Task: find the biaxial strain in the (010) plane at which SnSiO4 (Cmmm) has a volume per atom of 10.05 Å³ (tolerance 0.01 Å³). Calculations are run with PET-MAD-S 1.6 in UPET. Only the settings 0, +0.5, +1 and +1.5 % are available for calculation.

Starting at 0 %, a value of 9.88 Å³ is found.

The value so far is too low. Since stretching a crystal usually gives it more volume, the next setting was taken on the side this indicates: +1 %, which gave 10.05 Å³.

This falls within the tolerance, so no further settings were tried.